So, for MgTa2O6 (P4_2/mnm), we're looking for the thickness of a film with (001) faces where the minimum direct gap comes out at 2.77 eV, within 0.01 eV. Each run is a PBE calculation in SIESTA 5.4.2. Our options for the calculation are 4.6, 9.3, 13.9 and 18.5 Å. Any answer has to be one of these.

We start at 4.6 Å and get 1.63 eV. Because the first run used an extreme setting and undershot, every remaining candidate lies on the same side. Next up is 13.9 Å, and it comes out at 2.75 eV.

We moved toward the target but fell short. Continuing in the same direction to 18.5 Å gives 2.77 eV. That is within the tolerance, so we stop.